The task is to pick out, from 9 crystals that contain cadmium, a crystal whose density is 8.059 g/cm³ within 0.100 g/cm³. Each candidate is calculated in turn with PBEsol, using VASP. The table below gives the known mean atomic mass of each candidate.

```
candidate          mean atomic mass (u)
Cd4AgRh (I4/mmm)                 110.07
Cd7Si (P4/mmm)                   101.87
ZnGa2CdCu2S6 (P1)                 53.06
LaYCd4Co4As4 (Pm)                 86.63
VCdSeO2 (P4/mmm)                  54.86
Ga2CdGeN4 (I-4)                   47.56
CdHgTeSe (Pm)                    129.89
In4CdP4Se (R3m)                   77.46
Zn3Cd2Te2S3 (R3m)                 77.23
```

In earlier results for crystals that contain cadmium, the ones with a higher mean atomic mass were mostly also the ones with a higher density, and that guided the order of the search.

The first candidate was Cd7Si, with a density of 8.236 g/cm³. Too high, so the search moved to a lower mean atomic mass. The next candidate, LaYCd4Co4As4 with 86.63 u, gave 8.098 g/cm³. That matches the target of 8.059 g/cm³ within the tolerance, so this is the crystal I was looking for. It took two runs to find it.